## Data on GaInP2 (P3m1): volume per atom versus strain along [1-100] under uniaxial stress

The aim here is to find the strain along [1-100] under uniaxial stress at which the volume per atom of GaInP2 (P3m1) reaches 22.849 Å³ within 0.020 Å³, using PET-MAD-S 1.6 calculations in UPET. Runs are available at -3, -2, -1 and 0 % and at no other settings, which means the setting in question can only be one of these.

Starting at 0 %, the calculation gives 22.951 Å³.

It is known that stretching a crystal usually gives it more volume. With the current value too high, this pointed the search toward -1 %, and the run there gave 22.837 Å³.

That is close enough to 22.849 Å³ to fall within the tolerance, and no further runs were needed.

By interpolation between the runs, exactly 22.849 Å³ would fall at about -0.89 %.